Screening crystals that contain selenium for a given Young's modulus

Which of 9 crystals that contain selenium has a Young's modulus of 33 GPa, within 4 GPa? We calculate the Young's modulus one candidate at a time with MACE-MPA-0 in MACE.

The table lists the volume per atom for each candidate, taken from earlier calculations.

| candidate | structure | volume per atom (Å³) |
|---|---|---|
| Hf2Si2SeS | P4mm | 17.3 |
| Sn4TeSeS2 | C2/m | 27.6 |
| Mn2TeSe | R3m | 29.5 |
| BaCa2PbSe | P4/mmm | 38.7 |
| SnPb5Se2S4 | Cmmm | 27.9 |
| HfVSe4 | Pc | 21.4 |
| Hf2SeN2 | Immm | 17.6 |
| InCoAgSe3 | Cm | 25.7 |
| Mg5SeS4 | Cm | 24.0 |

For crystals that contain selenium, earlier results link a larger volume per atom to a lower Young's modulus in most cases. Candidates are picked with this in mind.

The first result, for Hf2SeN2, is 133 GPa.

Since the value is above the target, we turn to SnPb5Se2S4, with a larger volume per atom of 27.9 Å³. It returns 56 GPa.

The straight line through the last two results reaches the target at a volume per atom of about 31.0 Å³. Next is Mn2TeSe, whose volume per atom of 29.5 Å³ is nearest, and the result is 38 GPa.

To bring the value down, the next candidate has a larger volume per atom. This is BaCa2PbSe at 38.7 Å³, giving 35 GPa.

The result is close enough to 33 GPa, and this crystal completes the search.